## Tuning the volume per atom of Si3Ge2C (P3m1) by biaxial strain in the (0001) plane

The aim is to find the biaxial strain in the (0001) plane that brings the volume per atom of Si3Ge2C (P3m1) to 16.220 Å³ within 0.060 Å³, using PBEsol calculations performed in VASP. The available runs are restricted to the settings -4.5, -3, -1.5 and 0 %.

The first run, at 0 %, gives 17.300 Å³. As the current value is too high and stretching a crystal usually gives it more volume, the search moves to -3 %. The result there is 16.514 Å³. A straight line through the last two runs reaches the target at about -4.1 %. The nearest available setting is -4.5 %, which gives 16.186 Å³. The value is within the tolerance of the target, so the search stops here, after three runs in total.